# Which of the crystals that contain mercury has the wanted formation energy

Target: a formation energy of -0.527 eV/atom, within 0.020 eV/atom. Candidates: 12 crystals that contain mercury. Each is calculated in turn with PET-OMAD-S in UPET 0.3.1.

For every candidate, the mean atomic mass is already known. It is listed below.

| candidate | structure | mean atomic mass (u) |
|---|---|---|
| HgS | NiAs type | 116.3 |
| Mg2CdHgTe4 | P3m1 | 109.0 |
| HgBiAs | R3m | 161.5 |
| HgZnTe2 | R-3m | 130.3 |
| BaSrHgSb2 | P3m1 | 133.8 |
| HgPbAsBr | R3m | 140.7 |
| HgTe | wurtzite | 164.1 |
| HgZnTe2 | P6_3mc | 130.3 |
| Mg2ZnHgTe3Se | Pm | 97.0 |
| CdHgS2 | P3m1 | 94.3 |
| Cd5HgSeS5 | P3m1 | 83.5 |
| Zn3HgTe4 | P-43m | 113.4 |

In earlier data on crystals that contain mercury, candidates whose mean atomic mass is higher mostly also have a formation energy that is higher. The next pick relies on this.

Starting with HgZnTe2 (R-3m) gives a formation energy of -0.114 eV/atom.

That is too high. So the next candidate has a lower mean atomic mass: CdHgS2, with 94.3 u. It gives -0.409 eV/atom.

Above the target. A lower mean atomic mass is needed, so Cd5HgSeS5 comes next, with 83.5 u. Its result is -0.545 eV/atom.

This is the one that was looked for, with the target of -0.527 eV/atom met.